We want to find the number of layers at which WTe2 (P6_3/mmc) has a band gap of 1.141 eV, to within 0.010 eV. The calculations use PBE in SIESTA. The crystal structures had been relaxed beforehand, using rev-vdW-DF2. Only the settings 1, 2, 3 and 4 layers can actually be computed here.

We start at 2 layers and get 1.049 eV. The value is too low, and one run alone does not show the direction, so we add a run at 4 layers. Result: 0.901 eV.

That step went the wrong way, so we try 1 layer, on the other side. It gives 1.147 eV. That meets the target, so we stop after three runs.

All runs so far, listed in the order they were done:

| layers | band gap (eV) |
|---|---|
| 2 | 1.049 |
| 4 | 0.901 |
| 1 | 1.147 |